### Gd2O3 (P-3m1): finding the biaxial strain in the (0001) plane that gives a chosen band gap

The task is to find the biaxial strain in the (0001) plane that gives Gd2O3 (P-3m1) a band gap of 3.58 eV, to within 0.01 eV. The band gap is calculated with WC in PySCF 2.15.1. The calculations start from structures relaxed with another method, PBEsol. Runs are possible at -1, 0, +1 and +2 % and at no other setting.

Starting at 0 %, we obtain 3.65 eV.

With the value above the target, a probe at -1 % follows. It returns 3.72 eV.

A straight line through the last two runs reaches the target at about +1.0 %. The nearest available setting is +1 %, and it gives 3.58 eV.

The result falls within the tolerance around the target. The search is complete after three runs.